# Which value of the biaxial strain in the (0001) plane brings Si3Sn (R3m) to the wanted strain normal to the plane

The question was what biaxial strain in the (0001) plane brings the strain normal to the plane of Si3Sn (R3m) to 0.740 %, give or take 0.100 %. I searched for the answer with GFN1-xTB in tblite 0.8.0. Of all the settings, only -1.5, -0.75, +0.75 and +1.5 % are open to me for runs.

My first run, at +0.75 %, gave −0.418 %. The value so far was too low. Since a crystal that is stretched in a plane usually gets thinner across it, I knew which side to go to, and the next run at −1.5 % gave 0.940 %. The results at −1.5 % and +0.75 % enclose the target, and a run at −0.75 % between them gave 0.458 %. I could not find a setting within the tolerance. The target, 0.740 %, lies between what I got for −1.5 % and for −0.75 %, which are next to each other in the list. −1.5 % is closer, with 0.940 %, and linear interpolation suggests the target would be reached near −1.19 %.

For reference, this table lists every run from above in the order it was made.

| strain (%) | normal strain (%) |
|---|---|
| 0.75 | −0.418 |
| −1.5 | 0.940 |
| −0.75 | 0.458 |